### Films that contain silicon: search by ionisation energy

This page follows a search among 11 films that contain silicon for an ionisation energy of 6.8 eV, within 0.1 eV. Each candidate gets its own PBEsol calculation in GPAW 26.7.0.

For each candidate, we already know the band gap from previous calculations. The table collects these values.

| candidate | crystal structure | film | band gap (eV) |
|---|---|---|---|
| ZrSiO4(100) | I-4m2 | 7.4 Å | 3.20 |
| SrAl2Si2(11-20) | P-3m1 | 4.2 Å | 0.68 |
| Si5S2O8(001) | – | 9 Å, S at the surface | 3.13 |
| Si5Ge(11-20) | P3m1 | 5.8 Å, H-capped | 1.39 |
| SiS2(110) | I-42d | 9.5 Å | 2.38 |
| Zn5Si5C5S3O2(11-20) | – | 8 Å, O at the surface | 0.49 |
| Si3Br(0001) | – | 10 Å, H-capped, Br at the surface | 0.56 |
| Si4Cl(111) | – | 13 Å, H-capped, Cl at the surface | 0.73 |
| SiTe2(110) | I-42d | 20.0 Å | 0.87 |
| Si3SeO5(110) | – | 11 Å, Se at the surface | 2.51 |
| Si3GeC2(100) | Imm2 | 8.0 Å | 0.20 |

Earlier results for films that contain silicon suggest a rule of thumb. If the band gap is larger, the ionisation energy is mostly higher as well, and this steers the search.

The first candidate is Si3GeC2(100), and its ionisation energy comes out as 5.2 eV. Too low, so we pick SiS2(110), with a larger band gap of 2.38 eV, and get 6.7 eV. That makes this crystal the one we want, and we stop here.